At what biaxial strain in the (0001) plane does the band gap of Sn4SeS7 (R3m) reach 0.74 eV within 0.01 eV? Runs with PW91 in SIESTA 5.4.2 settle this. Geometries come from a separate, earlier relaxation with PBEsol. Calculations are available only at 0, +1.2, +2.4 and +3.6 %, so the answer must be chosen from these settings.

In the first run, at +2.4 %, the value obtained is 0.86 eV. The result lies above the target, but one run cannot tell which way the setting should move. A run at 0 % gives 0.90 eV. That step moved away from the target. The search therefore turns to the other side, at +3.6 %, and obtains 0.74 eV. This agrees with the target of 0.74 eV within the tolerance, so the search ends after three runs.